The task is to find which of 8 crystals of space group P-42m has a longitudinal speed of sound of 3.93 km/s, give or take 0.20 km/s. Each candidate is calculated in turn with PBEsol, using Quantum ESPRESSO 7.5.

The starting point is the volume per atom of each candidate, which earlier calculations have already supplied:

| candidate | volume per atom (Å³) |
|---|---|
| Al2InBN4 | 10.2 |
| YAl2GaN4 | 12.4 |
| In4SbAs2P | 29.0 |
| AlGa2BN4 | 9.6 |
| ScAl2GaN4 | 11.6 |
| Ga4SbAs2P | 23.4 |
| Li2NbAgS4 | 26.6 |
| Al4SbAs2P | 23.7 |

Earlier results for crystals of space group P-42m show that those with a larger volume per atom mostly have a lower longitudinal speed of sound. This trend guides the choice among the candidates.

1. First in line is Ga4SbAs2P, with a result of 4.86 km/s.
2. Too high, so we move to a larger volume per atom. The choice is In4SbAs2P, whose volume per atom is 29.0 Å³, and its result is 4.00 km/s.

The search stops at In4SbAs2P, whose result of 4.00 km/s meets the target, after two runs.